Which of 10 crystals that contain oxygen has a band gap of 1.78 eV, within 0.10 eV? The band gap is calculated with r2SCAN+rVV10 in VASP 6.6.1, one candidate at a time.

Earlier calculations supply the formation energy for all candidates, which are listed here.

```
candidate,formation energy (eV/atom)
CdCuO2 (P4/nmm),-0.682
Zr3TiO8 (I-42m),-3.735
HfSnO3 (R-3),-2.847
TiBiO3 (cubic perovskite),-2.237
Hf3TiO8 (Pm-3m),-3.709
WMoO6 (Pm),-2.185
SeO2 (Aea2),-0.608
Cr2TeI2O (Pmm2),-0.745
Cu7AgO4 (P2/m),-0.476
CrMoO6 (Amm2),-1.780
```

The choice rests on earlier results for crystals that contain oxygen, in which a higher formation energy mostly comes with a smaller band gap.

First up is CrMoO6, with a result of 1.62 eV.

That is too low, so a crystal with a lower formation energy comes next: WMoO6, with -2.185 eV/atom. It gives 1.80 eV.

It is therefore the crystal that was sought, and no further candidates need checking.